Here we search 13 crystals that contain selenium for a mean nearest-neighbour distance of 2.5888 Å. The tolerance is 0.0200 Å. We calculate one candidate after the other with HSE06 in the unnamed plane-wave code.

We do not need to calculate the mean atomic mass. It is known for all candidates:

```
candidate,structure,mean atomic mass (u)
Pb4Se5S3,Cm,110
GaSe,rock salt,74
HgCdSe2,Cm,118
Mg2GeSnSe6,R3,71
FeCu3Se2S2,Cmm2,59
Sn2SeS3,R-3m,69
MnCu3Se2S2,Cmm2,58
CdSnPb2Se4,R3m,120
Ga2CuPSe2,I-4m2,65
LiInSeS,I2_12_12_1,58
Zn3Be3TeSe5,Cm,62
MgCd3Se4,P-43m,85
CuBSe2,I-42d,58
```

We can lean on earlier results for crystals that contain selenium. In those, crystals with a higher mean atomic mass mostly had a larger mean nearest-neighbour distance. The choice follows this trend.

First up is Ga2CuPSe2, with a mean nearest-neighbour distance of 2.3961 Å. This is too low, so we go to a crystal with a higher mean atomic mass. That is MgCd3Se4, with 85 u. Its result is 2.6123 Å. We are above the target. So we look for a lower mean atomic mass. GaSe, at 74 u, gives 2.7352 Å. For GaSe, the value went the wrong way. The rule of thumb did not hold here. The mean atomic mass is only part of the story, so we continue. We are above the target. So we look for a lower mean atomic mass. Sn2SeS3, at 69 u, gives 2.5919 Å. That is close enough to 2.5888 Å. This crystal is the one we wanted.